Which of 14 crystals that contain sulfur has a formation energy of -0.1969 eV/atom, within 0.0400 eV/atom? To find out, we calculate the formation energy with PBEsol in VASP, one candidate at a time. The table below gives the known mean atomic mass of each candidate.

| candidate | mean atomic mass (u) |
|---|---|
| Mg6TeSeS4 (P3m1) | 40.05 |
| Li3NbS4 (P-43m) | 30.25 |
| Sn6Te3SeS4 (P1) | 93.02 |
| Co3Ni3Sn4Te3S (Cm) | 88.76 |
| TiNiS2 (Imm2) | 42.67 |
| Zn6SeS5 (P3m1) | 52.63 |
| In2CuAgS4 (P-4m2) | 66.16 |
| AgAsSeS (R3m) | 73.46 |
| CdPb2S3 (P-3m1) | 103.83 |
| Li2AlBS4 (I-4) | 22.49 |
| CoHS2 (Cmcm) | 31.02 |
| VSn3Se2S6 (C2) | 63.11 |
| SrLuCuS3 (Cmcm) | 70.39 |
| Zn5Se2S3 (R3m) | 58.10 |

For crystals that contain sulfur, earlier results show that the mean atomic mass and the formation energy mostly rise together, so that a higher mean atomic mass goes with a higher formation energy. We used this trend to pick the next candidate. The first candidate is TiNiS2, and its formation energy comes out as -1.0635 eV/atom. Since we are below the target, we look for a higher mean atomic mass. For Co3Ni3Sn4Te3S it is 88.76 u, and the result is -0.1743 eV/atom. That matches the target of -0.1969 eV/atom, and so this crystal is the one sought. The search took two runs in total.